**Search for a wanted transverse speed of sound among crystals of space group P4/mmm**

Among 13 crystals of space group P4/mmm, the task is to find one with a transverse speed of sound of 2.44 km/s, within 0.07 km/s. The transverse speed of sound is calculated with PET-OMAD-S in UPET, one candidate at a time.

For each candidate, the volume per atom has been calculated before. These values are collected in the table below.

```
candidate   volume per atom (Å³)
WTeO6                     14.341
TaPd                      15.738
CaPbF4                    15.149
Cs2GaTlCl6                29.918
Sc2SbP                    21.425
KCu4S3                    16.765
ZrHfGe2                   19.534
NaLiSc2Te4                25.487
LaPdPb2                   25.229
CuRh                      12.542
Zn3SnTe4                  24.774
SrMgSe2                   25.680
CsHgIBr2                  36.423
```

In earlier results for crystals of space group P4/mmm, the volume per atom and the transverse speed of sound mostly move in opposite directions, so that a larger volume per atom tends to mean a lower transverse speed of sound. The candidates are picked with this in mind. We start with NaLiSc2Te4, which gives 2.35 km/s. That is too low. A candidate with a smaller volume per atom is needed, so LaPdPb2 (25.229 Å³) comes next and gives 1.37 km/s. For LaPdPb2, the value moved away from the target rather than toward it. The volume per atom is therefore not all that counts, and the search goes on. Since the value is too low, the next choice is TaPd, with a smaller volume per atom of 15.738 Å³. The result is 2.45 km/s. This is the crystal the search was looking for.